This entry records a search among 11 crystals of three elements for a volume per atom of 11.51 Å³, within 0.50 Å³. I run SevenNet-l3i5+D3(BJ) in SevenNet for one candidate at a time. The mean atomic mass is already known for every candidate and is listed below.

| candidate | structure | mean atomic mass (u) |
|---|---|---|
| AlInO3 | P6_3/mmc | 38.0 |
| SnSeS | Cm | 76.6 |
| Al5AsP4 | R3m | 33.4 |
| BiSb3S6 | R3m | 76.7 |
| LuYO3 | P3m1 | 62.4 |
| MgCd7O8 | R3m | 58.7 |
| Si3SnO8 | Pmm2 | 27.6 |
| Ga2SeS | P6_3mc | 62.6 |
| Sc2InN3 | I4/mmm | 41.1 |
| Zn5CdTe6 | Cm | 100.4 |
| LiBiO2 | P4mm | 62.0 |

For crystals of three elements, earlier results suggest that the volume per atom is mostly larger when the mean atomic mass is higher. I pick the next candidate with this in mind.

Starting with Zn5CdTe6, I obtain a volume per atom of 29.37 Å³. That is too high, so I take a crystal with a lower mean atomic mass: Sc2InN3, with 41.1 u. It gives 11.73 Å³. That matches the target of 11.51 Å³, so the search ends here after two runs.